Search over biaxial strain in the (0001) plane for a target mean nearest-neighbour distance in AlIn2SbAs2 (P3m1)

Goal: a mean nearest-neighbour distance of 2.5991 Å (within 0.0010 Å) for AlIn2SbAs2 (P3m1), reached by changing the biaxial strain in the (0001) plane. Calculations were done with PET-OMat-S+D3(BJ) in UPET 0.3.1. The possible settings were -1.6, -0.8, 0, +0.8 and +1.6 %, and runs were restricted to these.

The first run, at -1.6 %, gave 2.5731 Å. Because stretching a crystal usually moves its atoms apart and the last result was too low, the next setting followed directly: 0 %. Its run gave 2.5859 Å.

Drawing a straight line through the last two results put the target near +1.65 %. The closest setting we could use was +1.6 %. It gave 2.5990 Å. With that, the target was met and the search was closed.